Among 11 crystals that contain manganese, I looked for one with a maximum zone-centre phonon frequency without LO shift of 300 cm⁻¹ (within 9 cm⁻¹), calculating candidates one by one with PBEsol in SIESTA 5.4.2. Earlier calculations provide the mean nearest-neighbour distance for every candidate, as shown in the following table.

```
candidate          mean nearest-neighbour distance (Å)
MnRh (CsCl type)                                 2.592
MnAlCu2 (Heusler)                                2.538
MnFe (CsCl type)                                 2.405
Li2MnCoP2 (P-4m2)                                2.342
MnNiPdPt (Pmmm)                                  2.635
MnPb (CsCl type)                                 3.020
MnPd (CsCl type)                                 2.662
MnSb (NiAs type)                                 2.712
MnN (zinc blende)                                1.826
MnCdSe2 (R3m)                                    2.548
CaMn2Sb2 (P-3m1)                                 2.722
```

Among crystals that contain manganese, a larger mean nearest-neighbour distance has generally gone together with a lower maximum zone-centre phonon frequency without LO shift in earlier results. The selection here is guided accordingly.

The calculation for MnSb, the first candidate, gives 235 cm⁻¹.

The value is too low. Moving to a smaller mean nearest-neighbour distance, the next candidate was MnAlCu2, with 2.538 Å, and it gave 304 cm⁻¹.

The result agrees with 300 cm⁻¹, which identifies this crystal as the one sought.